Finding the thickness of a film with (11-20) faces that gives HgCdTe2 (P3m1) the minimum direct gap I want

Which thickness of a film with (11-20) faces brings the minimum direct gap of HgCdTe2 (P3m1) to 0.9 eV, within 0.1 eV, can be answered with PBEsol calculations in Quantum ESPRESSO, and that is what was done here. Keep in mind that the available settings are limited to 4.6, 6.9, 9.2 and 11.5 Å.

Starting at 4.6 Å, the calculation yields 1.9 eV.

The first run used the setting at the very end of the range, and its result was too high, so the search continued with the settings on the only side left, beginning with 6.9 Å. It gave 1.4 eV.

The direction was right, but the step was too small. Going further, to 9.2 Å, yields 1.1 eV.

Since the value moved the right way but fell short, 11.5 Å comes next and gives 0.9 eV.

That is within the tolerance of the target, so the search stops here.